**Share of Si replaced by In required for a given lattice parameter c of TiTaSi2Ge2 (C2)**

Target: a lattice parameter c of 5.004 Å for TiTaSi2Ge2 (C2), within 0.004 Å. Variable: share of Si replaced by In. Method: PBEsol in VASP. Only the settings 0, 8.33, 12.5 and 25 % are accessible to the calculations.

The first run, at 25 %, gives 5.059 Å.
The first run used the outermost setting and gave a value that is too high. Only settings on one side remain, so the next run uses 8.33 %. It gives 5.006 Å.
The value is within the tolerance. The search ends.